This part concerns MnIr (C2/m). Using PET-OMat-S calculations in UPET, I search for the biaxial strain in the (001) plane at which its in-plane stress is 2.1 GPa, give or take 0.2 GPa. Runs are possible only at -1.5, -0.75, +0.75 and +1.5 %, so the answer has to come from these settings.

My first calculation was at +1.5 %. The result is 3.0 GPa.

The value so far was too high. Since more stretching needs more tensile stress, I moved to +0.75 %, on the side this points to, and obtained 2.1 GPa. Since this is within the tolerance, no further runs were needed.